For GaSb (zinc blende), the share of Sb replaced by P was sought at which the bulk modulus equalled 48.21 GPa to within 1.00 GPa. The bulk modulus was calculated with PET-MAD-S 1.6 using UPET. Only the settings 0, 25, 50, 75 and 100 % were accessible to the calculations.

A first calculation was carried out at 50 % and gave 60.77 GPa. This was higher than the target. A single result did not show in which direction to move, so the calculation was repeated at 25 %, which gave 54.26 GPa. Drawing a straight line through the two most recent results gave an estimate of about 2 %. At 0 %, the nearest setting available, the value was 48.60 GPa. This met the target of 48.21 GPa within the tolerance, and no further runs were made.